# Screening of crystals of two elements for a specified maximum zone-centre phonon frequency without LO shift

Using HSE06 in the unnamed code, we calculated the maximum zone-centre phonon frequency without LO shift for one candidate at a time in order to find which of 13 crystals of two elements reaches 470.8 cm⁻¹ within 10.0 cm⁻¹. Prior calculations have established the volume per atom of all the candidates, and we summarise them as follows.

| candidate | volume per atom (Å³) |
|---|---|
| ZrS (rock salt) | 17.487 |
| GeO2 (Pbcn) | 9.085 |
| InNi3 (I4/mmm) | 12.634 |
| CoSi2 (fluorite) | 12.383 |
| TiSi2 (Cmcm) | 14.004 |
| ZnS (P6_3mc) | 19.964 |
| Ba3Co (Cmmm) | 48.251 |
| Ti5Ir3 (P4/mmm) | 15.034 |
| Ti2V (Cmcm) | 15.720 |
| Al7Ru (Cmmm) | 15.053 |
| Al2Cu (I4/mcm) | 14.761 |
| CuAg (Pmmn) | 15.081 |
| ZnS (rock salt) | 16.366 |

For crystals of two elements, previous calculations indicate that those with a larger volume per atom mostly have a lower maximum zone-centre phonon frequency without LO shift, and the next candidate was chosen on this basis.

For the first candidate, Ti2V, the calculation gave 285.4 cm⁻¹.

The result lies below the target. The next candidate, GeO2, has a smaller volume per atom (9.085 Å³) and gave 834.2 cm⁻¹.

A straight line through the last two results places the target at a volume per atom of about 13.479 Å³. Of the remaining candidates, TiSi2 (14.004 Å³) comes closest, and it gave 476.4 cm⁻¹.

As the value lies within the tolerance, this is the crystal sought, found after three runs.